# Screening crystals of three elements for a specified effective hole mass

The target is an effective hole mass of 1.240 mₑ, within 0.070 mₑ, among 11 crystals of three elements. Calculations with PBE+rVV10L in VASP were done for one candidate at a time. Before these calculations, the structures were relaxed using a different method, PBEsol. The table below lists the minimum direct gap of each candidate, taken from earlier calculations.

\begin{tabular}{lrr}
\hline
candidate & structure & minimum direct gap (eV) \\
\hline
HfSi5C6 & P3m1 & 1.195 \\
Si3Ge3N8 & Pm & 3.333 \\
ZrSiC2 & R3m & 1.011 \\
ZrGeO4 & Pmma & 2.648 \\
NbBiO4 & Cmmm & 1.274 \\
Sc4GaN5 & R-3m & 1.309 \\
NbAlO4 & Pmn2\_1 & 2.489 \\
Li3SbO4 & I4/mmm & 2.335 \\
Zr3HfS8 & C2/c & 0.892 \\
PbTe2O5 & P2\_1/c & 2.665 \\
PbSe2O5 & P2\_1/c & 3.067 \\
\hline
\end{tabular}

The choice of candidates was guided by earlier results for crystals of three elements, in which a larger minimum direct gap is mostly accompanied by a larger effective hole mass.

The first candidate is Zr3HfS8, and its effective hole mass comes out as 0.326 mₑ.

The value is below the target, so the next candidate has a larger minimum direct gap. This is Li3SbO4 (2.335 eV), which gives 1.237 mₑ.

This is close enough to 1.240 mₑ to meet the tolerance, so this crystal is the one that was wanted.